The aim is to find the share of Rb replaced by K at which the formation energy of RbTaO3 (C2/m) reaches -2.6970 eV/atom, within 0.0005 eV/atom. This is determined with PBEsol calculations in Quantum ESPRESSO 7.5. Runs are available at 0, 25, 50, 75 and 100 % and at no intermediate or further settings.

The run at 0 % is the first and gives -2.6852 eV/atom. With the first run at the edge of the range giving too high a value, the search could only move in one direction. 25 % was therefore used next and gave -2.6897 eV/atom. A straight line through the last two runs reaches the target at about 66 %. The nearest available setting is 75 %, which gives -2.6982 eV/atom. The target lies between the results at 25 % and 75 %, so the next run is at 50 %, between them. It gives -2.6957 eV/atom. Since 50 % and 75 % are neighbours and their results bracket -2.6970 eV/atom without either falling within the tolerance, no setting satisfies the search. The nearest result, -2.6982 eV/atom, belongs to 75 %. By linear interpolation the target would be reached at about 63 %.